Using HSE06 in the unnamed code, we search for the biaxial strain in the (0001) plane that brings the minimum direct gap of Sc2P3H3O9 (P6_3/m) to 6.758 eV, accepting any result within 0.005 eV. The crystal structures were relaxed beforehand with PBE, a different method from the one used for these values. The available settings are -1.5, -0.75, 0, +0.75 and +1.5 %, and any answer must come from this list.

At -0.75 %, the starting point, the result is 6.743 eV. The result falls short of the target, but one run alone cannot show which way to move. We therefore ran 0 %, which gives 6.713 eV. The direction was wrong. On the other side, at -1.5 %, the result is 6.758 eV. The target is met at -1.5 % with 6.758 eV. In total the search needed three runs.